The aim is to find the pressure at which the lattice parameter a of Mg2PtPb (P6_3/mmc) reaches 4.7025 Å, within 0.0030 Å. Calculations with PBEsol in VASP answer this. Runs were possible only at the settings 0, 0.5, 1 and 2 GPa.

The starting point is 2 GPa. It gives 4.6943 Å.

The result so far is too low. It is known that pressure usually shortens the lattice parameters. The next run therefore uses 1 GPa. It gives 4.7098 Å. The settings 1 GPa and 2 GPa are neighbours, and their results bracket the target of 4.7025 Å. Both results miss the tolerance. The closest result, 4.7098 Å, comes from 1 GPa. Interpolating linearly between the two gives an estimate of about 1.47 GPa.